I tried to identify which of 11 sheets that contain selenium has an electron affinity matching 5.25 eV within 0.05 eV. For this I ran PBE+D3(BJ) calculations in CP2K 2026.2, one candidate at a time.

Earlier calculations give the band gap for every candidate. I list them below.

| candidate | form | band gap (eV) |
|---|---|---|
| GaInTeSe | single layer | 1.3 |
| Sn2Se3S | single layer | 0.7 |
| BiSb3Te2Se4 | 2 layers | 0.5 |
| In8Te2Se5S | single layer | 1.5 |
| Sb2TeSe2 | single layer | 0.7 |
| Ga4TeSe2S | 2 layers | 1.3 |
| Bi2Se3 | single layer | 0.9 |
| Ga2SeS | 2 layers | 1.7 |
| GaSe | 3 layers | 1.3 |
| Sn3Se2S4 | 2 layers | 0.9 |
| PbAsSe | single layer | 0.9 |

For sheets that contain selenium, earlier results suggest that the electron affinity is mostly smaller when the band gap is larger. I used this rule to pick candidates. The first candidate I calculated was In8Te2Se5S, and its electron affinity came out as 4.32 eV. Since the result was below the target, I moved to a smaller band gap and tried Bi2Se3 (0.9 eV), which gave 5.18 eV. This was too low, so I chose a crystal with a smaller band gap next: Sn2Se3S, whose band gap is 0.7 eV. It gave 5.26 eV. This crystal matches the target of 5.25 eV within the tolerance, which ended my search.